Searching crystals that contain potassium for a chosen volume per atom

Among 9 crystals that contain potassium, one was sought with a volume per atom of 11.705 Å³, within 0.800 Å³. The PBE+D3 calculations, run in VASP 6.6.1, took one candidate at a time.

The table gives the mean atomic mass of each candidate, known in advance.

```
candidate  structure  mean atomic mass (u)
KBe2BO3F2       R-3c                  17.1
K2SeBr6        Fm-3m                  70.7
KF         rock salt                  29.0
KC              Immm                  25.6
K3SbS4        Cmc2_1                  45.9
K2BrCl        P4/mmm                  48.4
KBe2BO3F2        R32                  17.1
KC          I4_1/acd                  25.6
KNa2AgO2        I4mm                  37.5
```

Earlier results for crystals that contain potassium showed that those with a higher mean atomic mass mostly had a larger volume per atom, and this guided the choice.

1. KNa2AgO2 was calculated first. Its volume per atom came to 18.376 Å³.
2. That was too high, so the next candidate had a lower mean atomic mass: KC (Immm), with 25.6 u. It gave 25.982 Å³.
3. The value for KC (Immm) ended up further from the target, so the mean atomic mass evidently did not settle everything. The search proceeded. With the result too high, the next pick was KBe2BO3F2 (R-3c), whose mean atomic mass was lower at 17.1 u. It gave 12.046 Å³.

This settled it: KBe2BO3F2 (R-3c) reached 12.046 Å³, meeting the target of 11.705 Å³ after three runs.